Among 12 crystals that contain germanium, the target is a maximum zone-centre phonon frequency without LO shift of 485.8 cm⁻¹ to within 20.0 cm⁻¹. Calculations use PBE in the unnamed plane-wave code and treat one candidate at a time. Earlier calculations already provide the volume per atom for each candidate. These values are:

| candidate | structure | volume per atom (Å³) |
|---|---|---|
| Si3Ge2 | C2/m | 21.6 |
| HfTiGe2O6 | P4/mmm | 12.9 |
| TiNiGe | half-Heusler | 15.2 |
| Si9Ge3N16 | P1 | 11.2 |
| Si2Ge5C3 | R3m | 15.5 |
| TaGe | P6_3/mmc | 22.2 |
| SiGe2 | P-3m1 | 22.6 |
| La3ScGe3 | P-6m2 | 28.9 |
| La4InGe4Sn | P4/m | 26.7 |
| Pt2SiGe | Pmc2_1 | 16.2 |
| SiGe11 | Cm | 23.6 |
| Ge13Pb3 | P3m1 | 27.3 |

Within crystals that contain germanium, earlier results link a larger volume per atom to a lower maximum zone-centre phonon frequency without LO shift in most cases. Candidates are chosen with this in mind.

We start with SiGe2: 386.6 cm⁻¹. Below target, so the search moves to TaGe, with a smaller volume per atom (22.2 Å³), and obtains 292.1 cm⁻¹. The result for TaGe departs from the expected trend, which shows that the volume per atom is only a rough guide. The search proceeds. To bring the value up, Si2Ge5C3 is chosen for its smaller volume per atom of 15.5 Å³. It yields 736.5 cm⁻¹. Above target, so the search moves to Si3Ge2, with a larger volume per atom (21.6 Å³), and obtains 485.4 cm⁻¹. With this result the crystal in question is found, after four runs.